The aim here is to find the biaxial strain in the (010) plane at which SiCO4 (P2_1) attains a volume per atom of 11.04 Å³, to within 0.02 Å³. The answer comes from calculations with PET-MAD-S 1.6, run in UPET. Within this study, a crystal can be computed at 0, +0.8, +1.6 and +2.4 % only.

The first run, at +1.6 %, gives 10.86 Å³.
It is well established that stretching a crystal usually gives it more volume. As the current result was too low, the setting +2.4 % was the sensible next choice, and it returned 11.03 Å³.
This meets the target within the tolerance, and two runs were needed in all.